This search targets a mean nearest-neighbour distance of 2.2030 Å, within 0.0020 Å, for Mg2ZnCdO4 (P4/mmm). The variable is the biaxial strain in the (100) plane, and MACE-MPA-0 calculations in MACE 0.3.16 supply each value. We restrict the runs to -1.5, -1, -0.5 and 0 %, and no intermediate settings are computed.

The search starts at 0 %, where the result is 2.2258 Å. The value so far is too high. Since stretching a crystal usually moves its atoms apart, the search moves to -0.5 %, which gives 2.2147 Å.

From the last two runs, a linear estimate gives about -1.03 %. The nearest setting we can use is -1 %, which yields 2.2035 Å. The value now falls within the tolerance, which ends the search after three runs.